Using tblite 0.8.0 with GFN1-xTB, we look for the strain along [010] under uniaxial stress at which the band gap of B4PN3 (Pmm2) comes to 2.85 eV, to within 0.04 eV. At settings other than 0, +1.2, +2.4 and +3.6 %, no runs can be done.

First run: 0 %, giving 3.29 eV.
Starting from an extreme setting gave a value that was too high. That leaves settings on one side only, and +1.2 % comes next, with a result of 3.17 eV.
Drawing a straight line through the last two points puts the target near +4.4 %, so +3.6 % comes next and gives 2.47 eV.
From the last two results, a straight line suggests roughly +2.3 %. The nearest choice is +2.4 %, which gives 2.83 eV.
The target of 2.85 eV is met within the tolerance, and the search is complete after four runs.